Dependence of the density of Ni3IrSi3Ge (Pm) on biaxial strain in the (001) plane

At which biaxial strain in the (001) plane does the density of Ni3IrSi3Ge (Pm) come to 8.554 g/cm³, within 0.010 g/cm³? We answer this with PBEsol calculations in VASP 6.6.1. Calculations are available only at -1.5, -0.75, 0, +0.75 and +1.5 %.

Starting at 0 %, we obtain 8.496 g/cm³. It is known that stretching a crystal usually lowers its density. As the result was too low, the search moved to -1.5 % and obtained 8.621 g/cm³. From the last two runs, a linear estimate puts the target at about -0.70 %. The closest available setting is -0.75 %, which gives 8.559 g/cm³. The result meets the target of 8.554 g/cm³ within the tolerance, ending the search after three runs.